# Matching a target formation energy among crystals that contain aluminium

The formation energy of 12 crystals that contain aluminium is not yet known. One with -1.20 eV/atom, within 0.04 eV/atom, is wanted. They are calculated one at a time with PBEsol in VASP. Known beforehand is the mean atomic mass of every candidate:

| candidate | structure | mean atomic mass (u) |
|---|---|---|
| Al4CuRh | Cmmm | 45.73 |
| Nb2AlN3 | C2/m | 42.47 |
| Al3SbAs2 | Imm2 | 58.76 |
| AlGa2N3 | Cc | 34.74 |
| Al2Co3Pt3 | Fmmm | 102.00 |
| AlGa3Sb2As2 | Pm | 78.69 |
| Al2GaSb3As4P2 | Cm | 70.88 |
| TiAl3Co | P3m1 | 37.55 |
| Al4GaAs4P | R3m | 50.83 |
| MnAlSn | P4/nmm | 66.88 |
| Al2InBi3 | P6/mmm | 132.62 |
| ScAl3Ga2N6 | P3m1 | 29.12 |

Earlier results on crystals that contain aluminium give a trend. Where the mean atomic mass is higher, the formation energy is mostly higher. The choice of candidate follows it.

The first calculation, for Al4CuRh, gives -0.36 eV/atom.

Since this exceeds the target, the search moves to a lower mean atomic mass. ScAl3Ga2N6 has 29.12 u and gives -1.19 eV/atom.

This is the crystal that was sought. The search ends.